## Finding the strain along [001] under uniaxial stress that sets the density of ZrTi2SnO8 (I-4)

For ZrTi2SnO8 (I-4) we seek the strain along [001] under uniaxial stress that brings its density to 5.32 g/cm³, allowing a tolerance of 0.01 g/cm³. The calculations are run with rigid-ion Morse in LAMMPS. The calculations can be carried out only at the following settings: -2.4, -1.2, 0, +1.2 and +2.4 %.

A first calculation at +1.2 % yields 5.37 g/cm³.
Our value is too high at this stage. Since stretching a crystal usually lowers its density, the next setting to try is +2.4 %, and it gives 5.32 g/cm³.
The value is now close enough to 5.32 g/cm³, and no further runs are needed.